# A target minimum direct gap among crystals of space group Pm that contain nitrogen

This search goes through 13 crystals of space group Pm that contain nitrogen to find a minimum direct gap of 1.864 eV, within 0.100 eV. One candidate is calculated at a time, using PBEsol in VASP. Earlier calculations give the formation energy for each candidate, as listed below.

<table>
<tr><th>candidate</th><th>formation energy (eV/atom)</th></tr>
<tr><td>Mg3Zn3W2N8</td><td>−0.656</td></tr>
<tr><td>Y2GaAsN4</td><td>−0.777</td></tr>
<tr><td>ZnGa2SnN4</td><td>−0.308</td></tr>
<tr><td>Sc3BN4</td><td>−1.384</td></tr>
<tr><td>GaInB2N4</td><td>−0.457</td></tr>
<tr><td>K2S3N2O3</td><td>−0.527</td></tr>
<tr><td>Cs2S3N2O3</td><td>−0.567</td></tr>
<tr><td>Sc4AlGaIn4N10</td><td>−0.868</td></tr>
<tr><td>Ga3AlN4</td><td>−0.846</td></tr>
<tr><td>Sn2CN4</td><td>0.602</td></tr>
<tr><td>Ti3Si3N8</td><td>−1.265</td></tr>
<tr><td>AlIn3N4</td><td>−0.352</td></tr>
<tr><td>ScAl6GaN8</td><td>−1.398</td></tr>
</table>

In crystals of space group Pm that contain nitrogen, as earlier results show, the minimum direct gap mostly falls as the formation energy rises: a higher formation energy goes with a smaller minimum direct gap. This guides the search.

First comes Sn2CN4, with a minimum direct gap of 0.253 eV. That is too low, so the next candidate has a lower formation energy: ZnGa2SnN4, with −0.308 eV/atom. It gives 0.234 eV. The value for ZnGa2SnN4 moved the wrong way. The rule of thumb based on the formation energy is only a guide, and the search continues. Since the value is too low, Ti3Si3N8 is chosen next for its lower formation energy, −1.265 eV/atom. It gives 1.846 eV. This is the crystal the search was aiming for.